The question is which number of layers brings the electron affinity of ZrS2 (CdI2 type) to 5.373 eV, within 0.007 eV. Calculations with PBE+D3(BJ) in GPAW answer it. The available settings are 1, 2, 3 and 5 layers. No others can be run.

Starting at 3 layers yields 5.407 eV.

The result lies above the target. With one point, the trend is unknown. The next run, at 2 layers, gives 5.375 eV.

This is within the tolerance. The search ends.